We determine the pressure at which YOF (R-3m) has a minimum direct gap of 5.005 eV. The tolerance is 0.004 eV. Calculations use PBEsol as implemented in GPAW. Calculations are available only at 0, 2.5, 5 and 10 GPa.

We begin with 0 GPa, which gives 4.979 eV. The opening run, at an extreme setting, returns too low a value. This leaves settings on one side only. With 2.5 GPa, the result is 5.004 eV. It matches 5.005 eV within the tolerance. The search ends after two runs.